**Finding the thickness of a hydrogen-capped film with (001) faces that gives Si (diamond) the wanted minimum direct gap**

The question here is at which thickness of a hydrogen-capped film with (001) faces the minimum direct gap of Si (diamond) reaches 1.36 eV, within 0.06 eV. We answer it with PBE calculations in Quantum ESPRESSO. The available settings are 5.5, 9.6, 13.7 and 17.8 Å, and no others can be run.

Starting at 17.8 Å, we get 0.91 eV. With the first run at one end of the range and its value too low, the remaining choices all lie on one side. Running 13.7 Å gives 1.03 eV. The last step went the right way but not far enough, so we go further, to 9.6 Å. It gives 1.32 eV. This falls inside the tolerance, so the search is finished.